## Searching among crystals of space group P3m1 for a set value of effective electron mass

The goal is to find, among 10 crystals of space group P3m1, a crystal with an effective electron mass of 0.097 mₑ. A deviation of 0.010 mₑ is accepted. The effective electron mass of each candidate is computed separately with PBE+D3 in GPAW. Before these calculations, all structures had been relaxed with PBEsol.

The candidates and their band gaps, known from earlier calculations, are shown in the table below.

| candidate | band gap (eV) |
|---|---|
| Zn3Hg3SeS5 | 0.450 |
| Al4Ga4AsP7 | 1.181 |
| Zn4SeS3 | 1.674 |
| In4AsP3 | 0.360 |
| Mg2ZnCdO4 | 0.947 |
| Cd4SeS3 | 0.803 |
| ZnSiN2 | 0.774 |
| Ca2SbCl | 1.429 |
| Zn2Cd2SeS3 | 0.767 |
| Al3AsP2 | 1.337 |

Earlier results indicate a rule for crystals of space group P3m1. Those with a larger band gap mostly show a larger effective electron mass. The search relies on this rule.

1. Candidate one is Al3AsP2. Its calculated effective electron mass is 0.328 mₑ.
2. Too high, so we move to a smaller band gap. The candidate is Zn3Hg3SeS5, at 0.450 eV. The calculation yields 0.067 mₑ.
3. This is too low. A crystal with a larger band gap is next: Zn2Cd2SeS3, with 0.767 eV. It gives 0.128 mₑ.

After three runs, the screening stops without a suitable crystal. The wanted band gap should lie between 0.450 eV and 0.767 eV, given the results and the rule that guided the search. No candidate left to try falls inside this window. The nearest value came from Zn3Hg3SeS5, with 0.067 mₑ.